## Finding the share of Nb replaced by Ta that sets the mean nearest-neighbour distance of NaLiNb2O6 (R3)

For NaLiNb2O6 (R3), the share of Nb replaced by Ta is changed until the mean nearest-neighbour distance is 1.965 Å, within 0.001 Å. All runs are done with r2SCAN+D3(BJ) in the unnamed plane-wave code. Only the values 0, 25, 50, 75 and 100 % can be sampled in the calculations.

A first run at 50 % yields 1.961 Å. The result is below the target. A single run cannot show the direction, so the next run is at 25 %. It gives 1.953 Å. The value moved away from the target. The next run goes the other way, to 100 %. It gives 1.974 Å. From a straight line through the last two points, the target lies at about 68 %. The run at 75 % gives 1.968 Å. We found no setting that fits. 50 % and 75 % are neighbouring settings, and their results bracket the target of 1.965 Å. Both fall outside the tolerance. 75 % gives the closest value, 1.968 Å. A straight line between the two results meets the target at about 64 %.

All runs described above are listed below in the order they were made.

```
share replaced (%)  mean nearest-neighbour distance (Å)
50                                                1.961
25                                                1.953
100                                               1.974
75                                                1.968
```